Finding the thickness of a film with (11-20) faces that sets the mean nearest-neighbour distance of AlCu (WC type)

The aim is to find the thickness of a film with (11-20) faces at which AlCu (WC type) has a mean nearest-neighbour distance of 2.550 Å within 0.001 Å, using EAM calculations in LAMMPS 22 Jul 2025. Runs are available only at 5.5, 8.3, 11 and 13.8 Å.

The search starts at 13.8 Å, where the value is 2.558 Å. The first result, obtained at the outermost setting, exceeds the target. All remaining settings therefore lie in one direction, and the next run, with 11 Å, gives 2.554 Å. The change was in the right direction but too small. Going further, to 5.5 Å, gives 2.533 Å. The target lies between the results at 5.5 Å and 11 Å, so the next run is at 8.3 Å, which gives 2.550 Å. The result matches the target of 2.550 Å within the tolerance, so the search stops after four runs.